Which of the 11 crystals of three elements has a minimum direct gap of 3.773 eV, give or take 0.100 eV? I checked one candidate at a time with GLLB-SC calculations in GPAW 26.7.0. All structures had been relaxed beforehand with PBEsol.

Here are the known values of the mean atomic mass for all the candidates.

| candidate | mean atomic mass (u) |
|---|---|
| Hf3TiO8 (Amm2) | 59.28 |
| Tl2SnSe3 (P-1) | 127.40 |
| SrTiO3 (P4mm) | 36.70 |
| CaGa2As2 (P2_1/c) | 65.87 |
| Ga2CdTe4 (I-4) | 108.89 |
| GeSnO4 (Pmn2_1) | 42.56 |
| MgGeN2 (I-42d) | 31.24 |
| HfSi5N8 (R-3m) | 30.78 |
| InAlSb2 (I-42d) | 96.33 |
| MgCdTe2 (R3m) | 97.98 |
| SrSnO2 (P2_1/m) | 59.58 |

To choose, I relied on what earlier results show for crystals of three elements: where the mean atomic mass is higher, the minimum direct gap is mostly smaller.

The first candidate was Hf3TiO8, and its minimum direct gap came out as 4.955 eV. Since the result was too high, I moved to a crystal with a higher mean atomic mass, InAlSb2 (96.33 u), and got 1.299 eV. Drawing a straight line through the last two points suggests a mean atomic mass of roughly 71.26 u. The closest remaining candidate is CaGa2As2, at 65.87 u, which gave 1.957 eV. That is too low, so the next candidate needed a lower mean atomic mass: SrSnO2, with 59.58 u. It gave 3.816 eV. That matches the target of 3.773 eV, so the search among the crystals ended here after four runs.